**Selecting from crystals that contain lead by formation energy**

Which of 11 crystals that contain lead has a formation energy of −0.61 eV/atom within 0.09 eV/atom? Formation energy is calculated one candidate at a time with PBEsol in Quantum ESPRESSO 7.5.

Each candidate's volume per atom is already known from earlier calculations:

```
candidate           volume per atom (Å³)
Sr2HfPbO6 (P4/mmm)                 14.38
SiPbC2 (P-4m2)                     13.76
Sc3PbB (Pm-3m)                     19.79
HgPbSeS (P3m1)                     31.05
Hf2GePbO6 (P4/mmm)                 13.69
SiPbO4 (I-4)                       18.02
Sc3PbC (Pm-3m)                     18.26
ZrHfPb2O6 (I4/m)                   13.79
Sc3GaPb (Pm-3m)                    24.94
PbTiO3 (P4mm)                      12.70
Sn3PbTe4 (Pm-3m)                   31.46
```

In earlier results for crystals that contain lead, volumes per atom and formation energies mostly rise together: a larger volume per atom usually means a higher formation energy. This guides the choice. Candidate 1 is Sr2HfPbO6, with a formation energy of −2.57 eV/atom. Below the target, so a larger volume per atom is tried next. Sc3GaPb, at 24.94 Å³, gives −0.21 eV/atom. The result is too high, which points to a smaller volume per atom. The next candidate is therefore Sc3PbB, with a volume per atom of 19.79 Å³, and it gives −0.56 eV/atom. Close enough to −0.61 eV/atom, so this is the crystal sought.